This page records a search among 8 crystals of space group Cmc2_1 for an estimated Vickers hardness of 11.07 GPa (tolerance 0.40 GPa). Each candidate was calculated individually with MACE-MPA-0 as implemented in MACE.

Earlier calculations provide the bulk modulus for every candidate, as given in the following table.

```
candidate  bulk modulus (GPa)
SiSn2C3                148.74
AlGa2N3                162.55
AlIn2N3                131.82
Al2GaN3                174.38
B3PN2                  198.79
Ga3P2N                  66.58
Al3As2P                 85.69
Al3PN2                 141.98
```

In earlier results for crystals of space group Cmc2_1, crystals with a higher bulk modulus have mostly shown a higher estimated Vickers hardness. This observation is used to choose among the candidates.

1. The first candidate is Al3PN2, whose estimated Vickers hardness comes out as 9.59 GPa.
2. To raise the result, a candidate with a higher bulk modulus is needed. AlGa2N3, at 162.55 GPa, gives 15.59 GPa.
3. Linear estimate from the last two points: target at a bulk modulus of about 147.05 GPa. Closest remaining candidate: SiSn2C3, at 148.74 GPa. Result: 11.25 GPa.

Since the value is within the tolerance, this crystal is identified as the one sought, and no further candidates need to be examined.